Among 11 crystals that contain strontium, we looked for a formation energy of -2.878 eV/atom, within 0.100 eV/atom. The formation energy was computed with MACE-MPA-0 in MACE for one candidate at a time.

We list below the volume per atom of each candidate. The values come from earlier calculations.

| candidate | volume per atom (Å³) |
|---|---|
| SrTa2SnO6 (P4/mmm) | 13.4 |
| BaSrTiRuO6 (P4/nmm) | 12.9 |
| Na5Sr2As3 (I4/mmm) | 28.1 |
| SrAl2 (cubic Laves) | 23.6 |
| SrZr2PbO6 (P4/mmm) | 14.8 |
| SrHgO2 (Pnma) | 16.5 |
| Ba2SrHf2TiO9 (Cmmm) | 14.0 |
| SrCaRu2O6 (P4_2/mcm) | 12.2 |
| Sr2ZrHfP4 (P-1) | 23.0 |
| SrZrOsPbO6 (I-4) | 13.7 |
| Sr3ZrTiO7 (I4mm) | 14.4 |

The choice of candidates followed a trend from earlier results for crystals that contain strontium. In these, the volume per atom and the formation energy mostly rise together.

1. We began with Na5Sr2As3, which gives -0.595 eV/atom.
2. To lower the result, we chose SrZr2PbO6, whose volume per atom is smaller (14.8 Å³). This gives -2.946 eV/atom.

The search ends with SrZr2PbO6, which gives -2.946 eV/atom, after two runs.